# Screening crystals of space group P-6m2 for a target mean nearest-neighbour distance

Calculations with MACE-MPA-0, performed in MACE for one candidate at a time, are used to find which of 12 crystals of space group P-6m2 has a mean nearest-neighbour distance of 2.384 Å to within 0.020 Å.

The following table gives the known mean atomic mass for every candidate.

| candidate | mean atomic mass (u) |
|---|---|
| MnAl9HgMo | 49.53 |
| Ni3CuSn2 | 79.51 |
| KZn4AsO3 | 47.06 |
| GaCo2Pt2Ge | 108.40 |
| TaMnFe4 | 76.54 |
| TaInSe2 | 113.43 |
| NiPtRh6 | 108.90 |
| RbPb2AsBr2 | 122.43 |
| TiNbAlC | 44.94 |
| Ce2NiSi3 | 70.53 |
| Sc2CuAgO4 | 40.67 |
| Si5Ge | 35.51 |

For crystals of space group P-6m2, earlier results indicate that the mean nearest-neighbour distance is mostly larger where the mean atomic mass is higher. This trend is used to choose the next candidate.

The first candidate is MnAl9HgMo, with a calculated mean nearest-neighbour distance of 2.619 Å. This is too high, so a crystal with a lower mean atomic mass is taken next. The choice is Si5Ge, with a mean atomic mass of 35.51 u, and it gives 2.381 Å. It is thus the crystal that was sought, and the search ends here.